For SnSe2 (CdI2 type), we search for the number of layers that gives a band gap of 1.234 eV, within 0.007 eV. Each run uses HSE06@PBE in GPAW 26.7.0. All structures come from a prior relaxation with PBE+D3(BJ). We can run the calculations only at 1, 2, 3 and 5 layers.

We begin with 5 layers, which gives 1.077 eV. We begin at the edge of the range and get a value that is too low. This leaves one direction open, so we continue with 2 layers and obtain 1.230 eV. This lies within the tolerance, so the search stops here after two runs.